Among 8 crystals that contain nitrogen, we look for a band gap of 3.7 eV within 0.1 eV. Candidates are run one after another, with PBE0@PBE in GPAW 26.7.0. Geometries were taken from an earlier relaxation with PBE. The table lists the known mean atomic mass of every candidate.

| candidate | mean atomic mass (u) |
|---|---|
| Ge2SnN4 (Imma) | 45.7 |
| NaAuC2N2 (R-3) | 45.3 |
| Y2InN3 (C2/m) | 55.8 |
| Y4AlGa3N8 (P-4) | 44.0 |
| TaNbN2 (C2) | 75.5 |
| Al2In3BN6 (P31m) | 41.1 |
| HfSi4GeN8 (I-4) | 34.0 |
| Si5GeN8 (I-4) | 23.2 |

For crystals that contain nitrogen, those with a higher mean atomic mass mostly have a smaller band gap. We use this to choose the next candidate.

1. We start with NaAuC2N2, which gives 3.3 eV.
2. Below target. Y4AlGa3N8 has a lower mean atomic mass, 44.0 u, and gives 3.7 eV.

That matches 3.7 eV. The search ends after two runs.